Biaxial strain in the (001) plane required for a target mean nearest-neighbour distance in Al2Ga3As5 (I-4m2)

This section determines the biaxial strain in the (001) plane for which Al2Ga3As5 (I-4m2) has a mean nearest-neighbour distance of 2.472 Å, with a tolerance of 0.002 Å. The calculations were done with VASP 6.6.1 at the PBEsol level. Calculations are available only at the following settings: -2, -1, 0, +1 and +2 %.

At +1 %, the calculated value is 2.463 Å. Stretching a crystal usually moves its atoms apart, and the value so far is too low. The next run accordingly uses +2 % and yields 2.472 Å. The deviation from the target is within the tolerance, which ends the search.